This search fixes the pressure for which InBP2 (R3m) reaches a density of 4.54 g/cm³, give or take 0.02 g/cm³. Calculations: PBEsol, Quantum ESPRESSO. We can run the calculations only at 0, 1.5, 3, 4.5 and 6 GPa.

First run at 0 GPa: 4.37 g/cm³.
So far the value is too low, and pressure raises the density. This points to 1.5 GPa as the next setting. It gives 4.45 g/cm³.
From the last two runs a straight line gives roughly 3.2 GPa. We take 3 GPa as the nearest setting. Result: 4.53 g/cm³.
This is within the tolerance, so the search stops here.